The target here is an in-plane stress of −3.60 GPa for SiC (zinc blende), accepted within 0.50 GPa. Runs at different values of the biaxial strain in the (001) plane are calculated with SCAN in GPAW until one meets it. The set of settings for which runs can be carried out is fixed to -1, -0.5, +0.5 and +1 %.

The search starts at −0.5 %, where the result is −2.31 GPa. The current result is too high. Since more stretching needs more tensile stress, the next setting is chosen on the side that corrects this, which is −1 %. It gives −4.71 GPa. Since −1 % and −0.5 % are neighbours among the available settings and their results bracket −3.60 GPa without either being within the tolerance, no setting satisfies the search. The best available is −1 %, at −4.71 GPa. Linear interpolation gives about −0.77 % for the target.